### Biaxial strain in the (001) plane as a control parameter for the in-plane stress of Si2Ge (I-4m2)

Calculations with PBEsol in VASP 6.6.1 are used to find the biaxial strain in the (001) plane at which the in-plane stress of Si2Ge (I-4m2) is −0.8 GPa, within 0.2 GPa. Runs can be performed at -1, -0.5, +0.5 and +1 % and at no other settings.

At +1 %, the first calculation yields 1.5 GPa.

The current value is too high. It is known that more stretching needs more tensile stress. The search therefore moves to −0.5 %, which yields −0.9 GPa. With this result inside the tolerance, the search ends.